# Which pressure gives CoNiSiGe (Pmmm) the wanted mean nearest-neighbour distance

The aim was to find the pressure at which the mean nearest-neighbour distance of CoNiSiGe (Pmmm) reached 2.4177 Å, within 0.0020 Å. Calculations with PBEsol in GPAW were used. Runs were possible only at 0, 3, 6, 9 and 12 GPa.

A first calculation at 0 GPa returned 2.4605 Å. The last value came out too high. As pressure usually brings the atoms closer together, the appropriate side was clear, and 3 GPa produced 2.4483 Å. Since the last step had not gone far enough, the search continued to 9 GPa, which gave 2.4265 Å. From a straight line through the last two points, the target lay at about 11.4 GPa. A run at the nearest available setting, 12 GPa, returned 2.4163 Å. That met the target of 2.4177 Å within the tolerance, which closed the search.